### Nb2Se5 (I4/mmm) and pressure: a step-by-step search for a wanted volume per atom

Suppose we want the volume per atom of Nb2Se5 (I4/mmm) to be 38.2 Å³, within 0.2 Å³. At which pressure does this happen? We find out through calculations with SevenNet-0, run in SevenNet. Only 0, 1, 2, 3 and 4 GPa are available as settings for the runs, and any answer must be chosen from among them.

Our first calculation, at 0 GPa, yields 40.9 Å³. Since the result so far is too high and since pressure lowers the volume per atom, the sensible next step is 1 GPa. Running it gives 40.0 Å³.

A straight line through the last two runs reaches the target at about 3.0 GPa. The nearest setting available is 3 GPa, and it gives 38.3 Å³. That result is close enough to the target, 38.2 Å³, and the search ends after three runs.